Matching a wanted bulk modulus within crystals of space group P4/mmm

There are 11 crystals of space group P4/mmm to choose from. We want a bulk modulus of 232.28 GPa, with a tolerance of 7.00 GPa. MACE 0.3.16 computes one candidate at a time with MACE-MPA-0.

Each candidate's volume per atom was calculated before. The values are listed here.

| candidate | volume per atom (Å³) |
|---|---|
| CdFeCo2 | 13.543 |
| Gd4BiSbO4 | 20.775 |
| NbIr | 16.218 |
| Co2NiIr | 12.078 |
| KLaZr2O6 | 14.546 |
| LiInS | 22.615 |
| SrCaTa2O6 | 13.194 |
| Ti2FeSnC | 13.639 |
| ZnCoTe2 | 21.091 |
| SrCdO2 | 15.574 |
| Ba2NbSbO6 | 15.544 |

For crystals of space group P4/mmm, volumes per atom and bulk moduli mostly move in opposite directions in earlier results. So a larger volume per atom points to a lower bulk modulus. The choice follows this rule.

The first candidate is CdFeCo2. Its bulk modulus comes out as 144.05 GPa. The value falls short of the target. We pick a smaller volume per atom. Co2NiIr has 12.078 Å³ and yields 229.90 GPa. This crystal is the one we were looking for. The search ends.